The aim was to find which of 17 crystals that contain zinc had a Debye temperature of 407.3 K, within 10.0 K. The Debye temperature was calculated for one candidate at a time with PET-OMat-S in UPET.

The volume per atom of each candidate was known from earlier calculations and is listed below.

\begin{tabular}{lrr}
\hline
candidate & structure & volume per atom (Å³) \\
\hline
ZnTe & wurtzite & 29.570 \\
ZnSiSbAs & I2\_12\_12\_1 & 25.208 \\
Zr2ZnPd & P4/mmm & 18.708 \\
ZnCdSeS & P3m1 & 24.878 \\
Zn3TeS2 & I-4m2 & 23.126 \\
Zn2Cd9HgS12 & Cm & 25.156 \\
NbZn3 & Cu3Au type & 15.316 \\
NbZnNi2 & P4/mmm & 13.226 \\
Zn3Cd2HgS6 & P1 & 23.105 \\
ZnCdHgTe3 & Imm2 & 34.146 \\
Zn3Al5Au4 & P-42m & 18.757 \\
Mg2ZnTe2S & P3m1 & 29.279 \\
ScZnCu & Cmcm & 16.391 \\
Zn2HgSe2S & I-4m2 & 24.590 \\
Mg3Zn3In4N8 & C2 & 14.226 \\
Mg3Zn3N4 & P2/m & 12.436 \\
ZnCdO2 & P-4m2 & 14.548 \\
\hline
\end{tabular}

For crystals that contain zinc, earlier results indicated that the Debye temperature was mostly lower when the volume per atom was larger. Candidates were picked on that basis. The search began with Mg3Zn3N4, which gave 447.8 K. Too high. A larger volume per atom was sought, and NbZn3, at 15.316 Å³, gave 398.6 K. This crystal met the target, so the search stopped here.